## Screening of crystals that contain arsenic by density

Goal: find among 12 crystals that contain arsenic one with a density of 5.81 g/cm³ within 0.20 g/cm³. Candidates are calculated one after another using PBEsol in the unnamed code. Already available for all candidates: the mean atomic mass.

```
candidate,structure,mean atomic mass (u)
InSbAsN,R3m,81
Al4In2BiAs4P,P3m1,73
LaFe2As2,I4/mmm,80
YAs,rock salt,82
Ga3In3Sb2As2P2,Pmn2_1,84
Al4Ga4Sb3As5,Pm,70
MoAs2,C2/m,82
Al4GaAs5,R3m,55
In3Sb2As,Imm2,110
GaIn3As2P2,Pm,78
LaFeAsO,P4/nmm,71
Al4AsP3,P-43m,34
```

For crystals that contain arsenic, earlier results link mean atomic mass and density. A higher mean atomic mass mostly means a higher density. The next candidate is chosen on that basis.

Candidate 1 is InSbAsN. The calculated density is 5.53 g/cm³. The value is too low, so the search moves to a higher mean atomic mass. YAs has 82 u, and its result is 5.73 g/cm³. This crystal fits. The search is complete after two runs.